This entry searches for the pressure at which the band gap of Ga2TeSe (P-6m2) is 0.75 eV, allowing 0.01 eV. HSE06@PBE calculations in GPAW 26.7.0 supply the values. Structural relaxation was done beforehand with PBE+D3(BJ). The setup allows runs at 0, 1, 2 and 3 GPa, with no settings in between or beyond these.

Starting at 0 GPa, the calculation gives 0.68 eV.

Only one direction is open now. The first run used the setting at the edge of the range and fell short, so the next run uses 1 GPa. Its result is 0.70 eV.

Linearly, the last two runs point to about 3.5 GPa. The run at 3 GPa, as close as the settings allow, gives 0.80 eV.

A straight line through the last two runs reaches the target at about 2.0 GPa. The nearest available setting is 2 GPa, which gives 0.74 eV.

This meets the target of 0.75 eV within the tolerance, which ends the search.